Density of Si3Sn5 (P3m1) as a function of biaxial strain in the (0001) plane

This entry tracks a search over biaxial strain in the (0001) plane for Si3Sn5 (P3m1). The target is a density of 5.02 g/cm³ within 0.01 g/cm³, and each run uses PBEsol in VASP. Only -1.5, -0.75, 0, +0.75 and +1.5 % are available as settings for the runs.

The search starts at 0 %, which gives 4.91 g/cm³. Because stretching a crystal usually lowers its density, a value that is too low means stepping toward -1.5 %. Result: 5.02 g/cm³. This meets the tolerance. Search finished.